Going through single layers that contain iodine to match an ionisation energy

Here we have 11 single layers that contain iodine, and we want the one whose ionisation energy is 7.101 eV, give or take 0.070 eV. The ionisation energy of each candidate gets calculated with HSE06@PBE in GPAW 26.7.0, one after the other. These calculations start from structures relaxed earlier with another method, namely PBE.

So we start from what earlier calculations give for the band gap of each candidate:

```json
[
  {"candidate": "HfIN", "band gap (eV)": 1.92},
  {"candidate": "InI", "band gap (eV)": 2.72},
  {"candidate": "SnPbI4", "band gap (eV)": 2.76},
  {"candidate": "Ge2IN", "band gap (eV)": 1.41},
  {"candidate": "YBiI6", "band gap (eV)": 3.86},
  {"candidate": "CdI2", "band gap (eV)": 3.35},
  {"candidate": "LuBiI6", "band gap (eV)": 3.84},
  {"candidate": "PbI2", "band gap (eV)": 3.20},
  {"candidate": "IO3", "band gap (eV)": 3.41},
  {"candidate": "LaBiI6", "band gap (eV)": 4.30},
  {"candidate": "InAgI2", "band gap (eV)": 2.76}
]
```

Going by earlier results for single layers that contain iodine, those whose band gap is larger mostly have an ionisation energy that is higher. That steers the next pick.

Starting with Ge2IN, we get an ionisation energy of 5.500 eV. Below the target. Next is InI, whose band gap is larger at 2.72 eV, giving 5.283 eV. So InI is a step the wrong way, which tells us there's more to this than the band gap. We need to bring the value up, so the next crystal should have a larger band gap. We pick YBiI6 (3.86 eV) and get 7.141 eV. That matches 7.101 eV, so the search ends here after three runs.